The minimum direct gap of SiO2 (rutile) is to be brought to 4.74 eV, within 0.02 eV. The required biaxial strain in the (001) plane is found by runs with BLYP+D3, done in SIESTA 5.4.2. No settings other than 0, +0.8, +1.6 and +2.4 % can be used for the runs.

First, 0 % is tried. It gives 4.87 eV. Too high a value was returned by the first run. That run had been made at an extreme setting. For this reason the remaining candidates all lie on one side, and +0.8 % is taken next. The result is 4.74 eV. This is within the tolerance, and the search ends.